Problem: at which pressure does the lattice parameter a of Ti2NbVO8 (C2/m) reach 9.093 Å, within 0.020 Å? We answer this with LDA calculations in SIESTA 5.4.2. Calculations are available only at the following settings: 0, 1.5, 3 and 6 GPa.

The first run, at 0 GPa, gives 9.194 Å. Physics tells us that pressure usually shortens the lattice parameters. With the current value too high, the search moves to 3 GPa, which gives 9.145 Å.

Next, a straight line through the two latest points suggests about 6.2 GPa. The nearest available choice, 6 GPa, yields 9.043 Å. Since 3 GPa and 6 GPa are neighbours and their results straddle 9.093 Å without either falling within the tolerance, no available setting fits. The best we can do is 6 GPa, at 9.043 Å. Drawing a straight line between the two results, the target is reached at about 4.5 GPa.